The aim of this search is to find which of 10 sheets that contain hydrogen has an electron affinity of 1.98 eV, within 0.04 eV. The electron affinity is calculated for one candidate at a time with HSE06@PBE in GPAW 26.7.0. The geometries were not relaxed in the present calculations. They had been relaxed earlier with r2SCAN+D3(BJ).

Earlier calculations provide the band gap for every candidate, as set out in the following table.

| candidate | form | band gap (eV) |
|---|---|---|
| LiHO | single layer | 5.62 |
| SnH4N2F2 | single layer | 5.00 |
| CdH2O2 | 2 layers | 3.64 |
| MgCdH4O4 | 2 layers | 4.10 |
| ZnCdH4O4 | single layer | 3.97 |
| Mg2H2O3 | 2 layers | 4.31 |
| ZnH2O2 | 4 layers | 4.22 |
| SiH | single layer | 2.92 |
| CaH2O2 | 2 layers | 5.37 |
| AlHO2 | 2 layers | 6.03 |

Within sheets that contain hydrogen, earlier results suggest that the electron affinity is mostly smaller where the band gap is larger. The candidates are chosen with this in mind.

The first candidate is ZnCdH4O4, whose electron affinity comes out as 1.56 eV. As the value is too low, the search moved to a smaller band gap, taking CdH2O2 (3.64 eV). The outcome was 1.99 eV. This crystal is therefore the one sought, and the search is concluded after two runs.